This workflow searches 11 crystals of space group P-42m for one whose effective electron mass equals 0.276 mₑ to within 0.060 mₑ, calculating candidates one after another with r2SCAN in VASP.

Each candidate's band gap has been calculated before, and the table below summarizes these results.

```
candidate    band gap (eV)
Si5GeSn2              0.43
Mg5CdAs4              0.62
HfTi3O8               2.88
BaCa3Zr4O12           4.28
CaCdSn6S8             0.41
Cd4Te2SeS             0.92
AlGaIn2As4            0.74
HfSn3O8               2.46
ZrHf2GeO8             4.46
CaZn6CdS8             2.46
Al4SbAsP2             0.89
```

The choice is guided by earlier results for crystals of space group P-42m, where the effective electron mass is mostly larger when the band gap is larger.

1. The first calculation, for Cd4Te2SeS, yields 0.097 mₑ.
2. The result falls short of the target, so the search moves to HfSn3O8, whose band gap of 2.46 eV is larger. It gives 0.260 mₑ.

This crystal is therefore the one the search was looking for, and the search ends after two runs.